Among 11 films with (010) faces, which has an electron affinity of 3.973 eV? We accept a deviation of 0.080 eV. The electron affinity comes from PW91 calculations in VASP, one candidate at a time. The structures were relaxed beforehand with PBE. We already know the band gaps from earlier calculations. They are:

| candidate | crystal structure | film | band gap (eV) |
|---|---|---|---|
| Ta2O5(010) | Cmmm | 6.6 Å | 1.91 |
| Ga3AlAs4(010) | Cm | 10.2 Å | 0.84 |
| TaNO(010) | P2_1/c | 10.1 Å | 0.67 |
| Ag2O3(010) | Fdd2 | 9.7 Å | 0.19 |
| Mg2ZnSi3N6(010) | Cm | 4.6 Å | 1.12 |
| Ba2LaNbO6(010) | C2/m | 9.2 Å | 2.03 |
| Al3SbAs2(010) | Imm2 | 12.5 Å | 0.63 |
| CuBiTeSe(010) | Pmc2_1 | 13.1 Å | 0.16 |
| CsPbBr3(010) | Pnma | 9.3 Å | 3.28 |
| ZnAs(010) | Pbca | 7.3 Å | 1.06 |
| GeSe2(010) | Fdd2 | 22.1 Å | 1.05 |

Earlier results for films with (010) faces link the two properties: a larger band gap usually means a smaller electron affinity. We use this to choose. First comes CuBiTeSe(010), with a result of 4.542 eV. The result exceeds the target, so a larger band gap is needed. Al3SbAs2(010) has 0.63 eV and gives 4.270 eV. A straight line through the last two results puts the target at a band gap of about 1.14 eV. The closest remaining candidate is Mg2ZnSi3N6(010), at 1.12 eV. It gives 3.964 eV. So this crystal is the one. The search took three runs.